The task: find the share of As replaced by Sb at which Ga2In2AsP3 (Pmm2) has a mean nearest-neighbour distance of 2.4299 Å, give or take 0.0010 Å. Calculations with PBEsol, run in VASP, will answer it. Before you choose, check which settings are available. The calculations exist only for 0, 33.3, 66.7 and 100 %.

To begin, a run at 0 % yields 2.4274 Å.

With the first run at the end of the range and its value too low, the settings on one side are all that is left. The run with 66.7 % gives 2.4421 Å.

Since the results at 0 % and 66.7 % fall on either side of the target, 33.3 % is a sensible next step. It gives 2.4339 Å.

Here no available setting hits the target. Between 0 % and 33.3 %, two neighbours, the results fall on either side of 2.4299 Å, and both miss the tolerance. The nearest result comes from 0 %: 2.4274 Å. A straight-line estimate puts the target at about 13 %.